**Pressure needed for a target band gap in BaBr2 (Pnma)**

Goal: find the pressure at which BaBr2 (Pnma) has a band gap of 3.823 eV, within 0.020 eV. We use PBEsol calculations in VASP. Values are available at 0, 2, 4 and 8 GPa. Other settings have no entries.

First run: at 0 GPa, 4.105 eV. The first run used a setting at one end of the range. Its result was too high. Only settings on one side are left. The next run uses 4 GPa and gives 3.819 eV. This is close enough to 3.823 eV. The search is complete.